The aim here is to find the thickness of a film with (010) faces at which WSiGe (Cmcm) attains a mean nearest-neighbour distance of 2.5632 Å, to within 0.0060 Å. The mean nearest-neighbour distance is computed with PET-MAD-S 1.6 in UPET. It should be kept in mind that the calculations were restricted to 4, 8.1, 12.1 and 16.1 Å.

The search opens with a run at 16.1 Å, which gives 2.5913 Å.

Starting from an end setting, the search obtained a value above the target, so only settings on the opposite side remain under consideration. Of these, 8.1 Å is taken next and gives 2.5669 Å.

With the result now inside the tolerance, the search ends. It required two runs in all.